Crystals that contain silver: which one has the wanted density

Among 12 crystals that contain silver, one with a density of 5.524 g/cm³ is sought, within 0.200 g/cm³. The candidates are calculated one by one with WC in SIESTA 5.4.2. The mean atomic masses of all candidates are known in advance. They are shown below.

\begin{tabular}{lrr}
\hline
candidate & structure & mean atomic mass (u) \\
\hline
AgReO4 & I4\_1/a & 60 \\
Cs2InAgBr6 & Fm-3m & 97 \\
Cd2Ag3BiO6 & C2/m & 71 \\
ZnAg3 & Cu3Au type & 97 \\
InCu2Ag & P4/mmm & 87 \\
AlAgS2 & P3m1 & 50 \\
AlAgPtRu2 & I4mm & 106 \\
LiAl3Ag2Te6 & P31m & 89 \\
Mg2Ag2CS & P4mm & 51 \\
InNi2AgSb & P3m1 & 92 \\
Li2InAg & F-43m & 59 \\
AlCu2Ag & F-43m & 65 \\
\hline
\end{tabular}

Earlier results for crystals that contain silver show a trend. Those with a higher mean atomic mass mostly have a higher density. This trend guides the choice of candidates.

First, InNi2AgSb is calculated. It gives 9.038 g/cm³.

The result is above the target. The next candidate should have a lower mean atomic mass. That is AlCu2Ag, at 65 u, which gives 8.000 g/cm³.

The value is too high. The next crystal, AlAgS2, has a lower mean atomic mass of 50 u. The result is 4.539 g/cm³.

By a straight line through the last two results, the target lies near a mean atomic mass of 54 u. The next candidate is Mg2Ag2CS, with 51 u. It gives 4.843 g/cm³.

The value falls short of the target. The search moves to a higher mean atomic mass. Li2InAg has 59 u and gives 5.705 g/cm³.

This crystal is the one that was searched for.